The question here is at which strain along [001] under uniaxial stress the mean nearest-neighbour distance of BaTiO3 (Amm2) reaches 2.080 Å, within 0.001 Å. I answer it with calculations using LDA in SIESTA. The setup allows runs at -1.5, -0.75, 0, +0.75 and +1.5 %, with no settings in between or beyond these.

I start at 0 %, which gives 2.073 Å. The result lies below the target, and the direction is not yet known. A run at −0.75 % gives 2.080 Å. The result is within the tolerance, so no further runs are needed. The search took two runs in total.